Calculations with optB88-vdW in CP2K are used to establish the biaxial strain in the (110) plane that gives LaRhGe3 (I4mm) a mean nearest-neighbour distance of 2.629 Å, to within 0.002 Å. No settings other than -3, -1.5, 0, +1.5 and +3 % are available for runs.

Starting at 0 %, the calculation yields 2.623 Å. Because stretching a crystal usually moves its atoms apart, a value that is too low indicates on which side the search should continue. Accordingly, +1.5 % is tried next, and 2.624 Å is obtained. The direction is correct, but a larger step is needed. At +3 %, a value of 2.628 Å is found. The target of 2.629 Å is thus reached within the tolerance, and the search ends here.

All runs are summarised in the following table, in chronological order.

| strain (%) | mean nearest-neighbour distance (Å) |
|---|---|
| 0 | 2.623 |
| 1.5 | 2.624 |
| 3 | 2.628 |